**Screening crystals that contain germanium for a chosen maximum zone-centre phonon frequency without LO shift**

Here the question was which of 11 crystals that contain germanium reaches a maximum zone-centre phonon frequency without LO shift of 774.90 cm⁻¹, to within 20.00 cm⁻¹. The candidates were done one after another with PET-OMAD-S in UPET. We already have the volume per atom of each candidate from previous calculations. They are:

```
candidate,volume per atom (Å³)
Ge4PbTe2Se3 (R3m),24.738
GeC (P6_3mc),11.890
Si2Ge2Sn (R3m),23.524
TiGe (zinc blende),23.993
TiTaSi3Ge (C2),14.480
Zn6GeSn (Pmm2),16.679
SiGe (P6_3mc),21.258
Si5Ge5PbC (Cm),20.518
MgCdGe (half-Heusler),21.659
GeSb2Te2Se2 (Imm2),28.440
NbWSi2Ge2 (Cm),14.640
```

For crystals that contain germanium, earlier results suggest a trend: the volume per atom and the maximum zone-centre phonon frequency without LO shift tend to move in opposite directions, so those with a larger volume per atom mostly have a lower maximum zone-centre phonon frequency without LO shift. This guides which one to pick.

The first candidate is Si2Ge2Sn, and its maximum zone-centre phonon frequency without LO shift comes out at 453.29 cm⁻¹.

That is too low, so the next candidate should have a smaller volume per atom: Zn6GeSn, with a volume per atom of 16.679 Å³. It gives 202.73 cm⁻¹.

The rule of thumb did not hold for Zn6GeSn, whose value moved away from the target. The volume per atom is only part of the picture, and the search goes on. Since the value falls short, the next candidate is GeC, whose volume per atom of 11.890 Å³ is smaller. The result is 762.35 cm⁻¹.

That is close enough to 774.90 cm⁻¹, so the search stops with this crystal.